**Finding the biaxial strain in the (001) plane at which Rh (fcc) attains a chosen volume per atom**

Using PET-OMat-S in UPET, I searched for the biaxial strain in the (001) plane at which the calculated volume per atom of Rh (fcc) equals 13.974 Å³ to within 0.030 Å³. Calculations can be carried out only at the following settings: -3, -2, -1 and 0 %.

My first run used -2 % and gave a value of 13.725 Å³. The value obtained so far was too low. Since stretching a crystal usually gives it more volume, I chose 0 % as the next setting, which gave 14.041 Å³. Because the target lies between what I obtained at -2 % and at 0 %, the intermediate setting -1 % came next, giving 13.883 Å³. No available setting reached the target. The neighbouring settings -1 % and 0 % gave results on either side of 13.974 Å³, but neither fell within the tolerance. The closer of the two was 0 %, with 14.041 Å³, and a linear interpolation between them places the target at about -0.4 %.